# Finding the biaxial strain in the (0001) plane at which AlGa3SbN3 (P3m1) reaches a target density

Calculations at the rev-vdW-DF2 level in VASP were used to locate the biaxial strain in the (0001) plane at which AlGa3SbN3 (P3m1) attains a density of 5.205 g/cm³, to within 0.010 g/cm³. Runs can be carried out only at 0, +1, +2 and +3 %, with no intermediate settings.

The first run, at 0 %, gives 5.480 g/cm³. With the current value too high, the choice of the next setting follows from the fact that stretching a crystal usually lowers its density. Accordingly, +1 % is calculated next and yields 5.386 g/cm³. The linear estimate based on the last two runs is about +2.9 %, and the closest setting that can be used, +3 %, gives 5.208 g/cm³. This agrees with the target of 5.205 g/cm³ within the tolerance, and the search therefore ends here.